Finding the pressure that gives W2SeS3 (P3m1) the wanted band gap

The question addressed here is at which pressure the band gap of W2SeS3 (P3m1) reaches 0.98 eV, within 0.01 eV, and calculations with ABINIT 10.8.3 at the G0W0@PBE level are used to answer it. Structural relaxation preceded the calculations and was performed with PBE+D3(BJ). Only the settings 0, 1.5, 3 and 4.5 GPa are accessible to the calculations, which restricts the comparison to these points.

A calculation at 0 GPa provides the starting value of 1.21 eV. A value that is too high at the very end of the range leaves only the settings on one side to be tried, and the search accordingly moved to 1.5 GPa, where the result was 1.12 eV. Linear estimation from the two most recent results places the target near 3.8 GPa. The closest setting on offer is 4.5 GPa, where the result is 0.98 eV. The result is therefore close enough to the target, and the search concluded after three runs.